Finding a suitable transverse speed of sound among crystals that contain selenium

The question addressed here is which of 17 crystals that contain selenium reaches a transverse speed of sound of 2.8 km/s, allowing a deviation of 0.1 km/s. Candidates were calculated singly with vdW-DF-cx in SIESTA. Each candidate is listed below together with its known mean atomic mass.

\begin{tabular}{lr}
\hline
candidate & mean atomic mass (u) \\
\hline
Ca2SeS (P4/mmm) & 47.80 \\
PbSe (NiAs type) & 143.09 \\
Sc2GaInSe6 (R3) & 74.83 \\
Pb2SeS (R-3m) & 131.36 \\
Mg3Te2Se (Immm) & 67.85 \\
In2CdSe4 (I-4) & 93.99 \\
MgZn4Se2S3 (R3m) & 53.99 \\
OsSnSe (Pmn2\_1) & 129.30 \\
GePbSeS (R3m) & 97.72 \\
SeS (C2) & 55.52 \\
CsNbSe3 (cubic perovskite) & 92.55 \\
CdSn2Se2S (P3m1) & 89.97 \\
RbSr3AsSe2 (P4/mmm) & 83.03 \\
CdHgSeS (P3m1) & 106.01 \\
Sn2SeS (R-3m) & 87.11 \\
MgSe (zinc blende) & 51.64 \\
Cd4Te3Se (P-43m) & 113.93 \\
\hline
\end{tabular}

Among crystals that contain selenium, a higher mean atomic mass has in earlier results mostly gone together with a lower transverse speed of sound, and the search makes use of this.

1. Starting with In2CdSe4, the result is 1.7 km/s.
2. The value lies below the target. Ca2SeS, whose mean atomic mass is lower at 47.80 u, is therefore calculated next and gives 3.4 km/s.
3. Linear estimate from the last two results: a mean atomic mass of about 64.10 u. The closest remaining candidate is Mg3Te2Se, at 67.85 u. It gives 2.9 km/s.

Since the value is within the tolerance, this crystal is identified as the one sought, and no further candidates need to be examined.